At what biaxial strain in the (0001) plane does the volume per atom of Sc2Al3In2N7 (R3m) come to 10.106 Å³, within 0.050 Å³? To find out, we ran PBEsol calculations in VASP at several settings. The settings open to us are -3, -1.5, 0, +1.5 and +3 %, and no runs are possible in between.

Starting from 0 %, the result is 10.358 Å³. Our current value is too high. Physics points the way here: stretching a crystal usually gives it more volume. Following that, we moved to −3 % and obtained 9.865 Å³. From a straight line through the previous two points, the target should lie at roughly −1.5 %. Running at the nearest setting, −1.5 %, gives 10.111 Å³. With that, the result sits within the tolerance of the target, and the search closes after three runs.

Taken together, the calculations above make up the following sequence of runs.

| strain (%) | volume per atom (Å³) |
|---|---|
| 0 | 10.358 |
| −3 | 9.865 |
| −1.5 | 10.111 |